Which of 12 crystals that contain manganese has a density of 8.63 g/cm³, to within 0.10 g/cm³? To answer this, candidates are calculated one after another with PBEsol, using VASP.

For all candidates the mean atomic mass is available in advance. The values are as follows.

```
candidate           mean atomic mass (u)
NbMnSn2 (P2_1)                        96
MnO2 (rutile)                         29
MnNi2 (I4/mmm)                        57
Mn2PCl (Cm)                           44
HfMn6Ga6 (P6/mmm)                     71
MnFeO2 (C2/m)                         36
VMnAs2Br2 (Pm)                        69
Ti2MnFe9N3 (P-3m1)                    46
Mn3GaFe3As (P-4m2)                    60
MnMo2B2 (P4/mbm)                      54
MnCo2Ge (Heusler)                     61
CaMnCdO4 (I4mm)                       39
```

Earlier results for crystals that contain manganese show that those with a higher mean atomic mass mostly have a higher density, and this guides the choice of candidates.

The first candidate is MnO2, whose density comes out as 5.32 g/cm³. Because the result is too low, a candidate with a higher mean atomic mass followed, namely VMnAs2Br2 with 69 u. The calculated value is 5.72 g/cm³. The result lies below the target. Accordingly, NbMnSn2 was selected, whose mean atomic mass of 96 u is higher. Its calculation yielded 8.58 g/cm³. The result matches the target of 8.63 g/cm³, so this is the crystal that was looked for.